## Co11Rh (Pmm2): steering its volume per atom with the biaxial strain in the (100) plane

Which biaxial strain in the (100) plane brings the volume per atom of Co11Rh (Pmm2) to 11.736 Å³, give or take 0.030 Å³? Runs with MACE-MPA-0 in MACE 0.3.16 settle it. The available runs cover 0, +1.5, +3 and +4.5 % and nothing in between.

The first run, at 0 %, gives 11.263 Å³. It is known that stretching a crystal usually gives it more volume. With the current value too low, the search moves to +3 % and obtains 11.715 Å³. This result falls inside the tolerance, and the search stops here.